## Which of the crystals that contain titanium has the wanted band gap

Among 10 crystals that contain titanium, we looked for one with a band gap of 2.86 eV, within 0.08 eV. The band gap was calculated with PW91 in FLEUR, candidate by candidate. Before these calculations, the structures were relaxed with PBEsol. The mean atomic mass was already known for every candidate. It is listed below.

```
candidate,mean atomic mass (u)
TiO2 (C2/m),27
TiHgO3 (R-3c),59
ZrTi2N3 (P-3m1),38
TiGe (zinc blende),60
TiCo6Ge6 (P6/mmm),64
HfTiTa2Si4 (Pmmm),88
ZrTiN2 (P4/mmm),42
TiC (zinc blende),30
CaTiO3 (cubic perovskite),27
ZrHf2TiN4 (P2/m),69
```

Among crystals that contain titanium, a higher mean atomic mass had mostly gone with a smaller band gap in earlier results. We used this to choose.

The search began with TiC, which gave 0.42 eV.

This was too low. We picked TiO2, with a lower mean atomic mass of 27 u. The result was 2.82 eV.

This crystal met the target of 2.86 eV. The search ended.